## Target volume per atom for AlGa2N3 (P3m1): search over biaxial strain in the (0001) plane

The aim is to find the biaxial strain in the (0001) plane at which the volume per atom of AlGa2N3 (P3m1) reaches 11.19 Å³, within 0.03 Å³. This is determined by calculations with HSE06 in VASP 6.6.1. Runs can be performed at -2, -1, 0, +1 and +2 %, and at no other setting.

Starting at 0 %, the calculation returns 11.04 Å³.

It is known that stretching a crystal usually gives it more volume. As the value was too low, the search moved to +1 %, and the result was 11.20 Å³.

The result agrees with the target of 11.19 Å³ within the tolerance, so no further runs were made.

By interpolation between the runs, the value 11.19 Å³ corresponds to about +0.94 %.